# Density search among crystals of space group P4/mmm

Candidates: 15 crystals of space group P4/mmm. Target density 10.85 g/cm³ ± 0.30 g/cm³. One calculation per candidate, PBE, GPAW.

Mean atomic mass of each candidate, already known:

```
candidate	mean atomic mass (u)
Al2FeRu	53
TiTaPb2O6	74
GaFe6Pt	75
SrMgH4	19
HfAl2PbO6	54
NaHg4As3	131
HfWSi2	105
Ta2Al5Cu	70
Ba2VSiO6	45
La2MnAlO6	46
Na2ClF	25
Mn2FeSnC	59
CuPbH4	46
ZrAlC2	36
NbCo6Mo	68
```

Guide for the search: in earlier results for crystals of space group P4/mmm, density mostly rises with mean atomic mass, a higher mean atomic mass going with a higher density.

HfAl2PbO6 first. Result 8.50 g/cm³. This is too low, so the next candidate has a higher mean atomic mass: GaFe6Pt, with 75 u. It gives 9.87 g/cm³. To bring the result up, HfWSi2 is calculated next, with a higher mean atomic mass of 105 u. It gives 10.87 g/cm³. That meets the target of 10.85 g/cm³, so this crystal is the one looked for. Stopped after three runs.